For NaZnSb (P4/nmm), we seek the pressure that yields a mean nearest-neighbour distance of 2.8508 Å to within 0.0040 Å, by means of PBEsol calculations in the unnamed code. No settings other than 0, 1, 2 and 3 GPa were included in the calculations.

Starting at 0 GPa, we obtain 2.9028 Å. The present value is too high. Because pressure usually brings the atoms closer together, the appropriate next setting is 2 GPa, and this yields 2.8515 Å. Agreement with 2.8508 Å is thus achieved within the tolerance, concluding the search after two runs.